In this example we had 10 crystals of three elements and wanted to find one with a band gap of 6.1 eV, within 0.1 eV. We calculated the band gap with WC in SIESTA, one candidate at a time. We began by looking up the mean nearest-neighbour distance of each candidate, which earlier calculations had already provided. These values are collected here.

```
candidate	structure	mean nearest-neighbour distance (Å)
AlHO2	Pmn2_1	1.37
CoNiSi4	R-3m	2.30
GaInO3	P6_3/mmc	2.00
Na6S5O	P3	2.28
Hg2TeSe	R3m	2.71
VCu3S4	P-43m	2.24
Nb4Sb2O	P-6m2	2.40
La2CrO6	I-42m	1.99
SnPF	P-6m2	2.60
Al4CuW	I4/mmm	2.59
```

Our choice was guided by earlier results for crystals of three elements. In those, a larger mean nearest-neighbour distance had mostly come with a smaller band gap.

The first candidate was VCu3S4, and its band gap came out as 1.1 eV. This was too low, so next we chose a crystal with a smaller mean nearest-neighbour distance: AlHO2, whose mean nearest-neighbour distance is 1.37 Å. It gave 6.1 eV. This crystal met the target of 6.1 eV within the tolerance, so we stopped.